The task is to find the biaxial strain in the (0001) plane at which the minimum direct gap of MgZn2O3 (P-3m1) reaches 3.55 eV, within 0.02 eV. This is determined by calculations with HSE06@PBE in GPAW 26.7.0. Structures were taken from a prior relaxation with PBEsol. Only the settings 0, +1.5, +3 and +4.5 % can be run.

Run 1 at 0 % gives 3.75 eV. Run 1 was made at an extreme setting. Its result exceeds the target, which leaves the settings on one side as the only candidates. +1.5 % follows and yields 3.65 eV.

The linear estimate is +3.0 %. The next run is therefore at +3 %, and it gives 3.54 eV. This meets the target: at +3 % the value is 3.54 eV, after three runs in total.